**Searching crystals that contain aluminium for a wanted transverse speed of sound**

Sought is a crystal among 14 crystals that contain aluminium whose transverse speed of sound lies within 0.1 km/s of 2.5 km/s. Calculations use PET-OMat-S in UPET, one candidate after another. For each candidate, earlier calculations provide the mean nearest-neighbour distance:

```
candidate      structure  mean nearest-neighbour distance (Å)
Al2FeCo3           P-3m1                                2.453
Al2PN              P-4m2                                2.073
TiAl5AgMo         P4/mmm                                2.760
Al5Ni3Cu2         P4/mmm                                2.511
Al3As2P             P3m1                                2.434
Al4As3N             Pmm2                                2.203
ScAl5N6               R3                                1.916
Ti2Al2Ni2CuRu       P4mm                                2.575
AlIn5Sb6              Cm                                2.813
AlGaPN            Pmc2_1                                2.069
Al2Pt             I4/mcm                                2.641
TaAlRhRu            P4mm                                2.643
AlGaIn2Sb4            Cm                                2.744
Sc2AlIn3N6          P31m                                2.038
```

Since earlier results for crystals that contain aluminium mostly pair a larger mean nearest-neighbour distance with a lower transverse speed of sound, this trend directs the search. For Sc2AlIn3N6, the first candidate, the calculation gives 3.3 km/s. That is too high, so a crystal with a larger mean nearest-neighbour distance comes next: Al4As3N, with a mean nearest-neighbour distance of 2.203 Å. It gives 3.5 km/s. Contrary to expectation, the value for Al4As3N lies further from the target. Clearly more than mean nearest-neighbour distance matters, so the search goes on. To bring the value down, Al2FeCo3 is taken next, since its mean nearest-neighbour distance is larger (2.453 Å). The result is 3.8 km/s. With Al2FeCo3, the result moved away from the target, which the rule of thumb did not predict. Mean nearest-neighbour distance is not everything, and the search continues. Since the value is too high, the search moves to a larger mean nearest-neighbour distance. The choice is AlIn5Sb6 (2.813 Å), which gives 1.8 km/s. Drawing a straight line through the last two results gives a mean nearest-neighbour distance of about 2.687 Å for the target. Next, then, is TaAlRhRu (2.643 Å), with 2.5 km/s. Here the crystal meets the target of 2.5 km/s, and no further candidates need checking.